Using PBEsol in Quantum ESPRESSO 7.5, I look for the biaxial strain in the (0001) plane at which the volume per atom of PdTe2 (CdI2 type) equals 24.025 Å³, within 0.040 Å³. Runs are available at -2.4, -1.2, 0, +1.2 and +2.4 % and at no other setting.

I start at +1.2 % and get 24.211 Å³.
The value so far is too high. Since stretching a crystal usually gives it more volume, I know which side to search on, and I try 0 % next. It gives 24.000 Å³.
That is close enough to 24.025 Å³, and the search ends.